The target here is a band gap of 1.526 eV for GeSnPCl (single layer), accepted within 0.002 eV. Runs at different values of the biaxial strain in its plane are calculated with HSE03 in VASP 6.6.1 until one meets it. The calculations start from structures that were relaxed earlier with PBEsol. The set of settings for which runs can be carried out is fixed to 0, +0.75, +1.5 and +2.25 %.

At +0.75 %, the first calculation gives 1.485 eV. The value so far is too low, but one run gives no direction. A second run at 0 % gives 1.415 eV. The last two results define a straight line that reaches the target at about +1.19 %. Since the closest setting available is +1.5 %, the next run uses it and gives 1.522 eV. Since the result moved toward the target but fell short, the next setting is +2.25 %, further in the same direction. It gives 1.526 eV. With this result inside the tolerance, the workflow stops, having used four runs in total.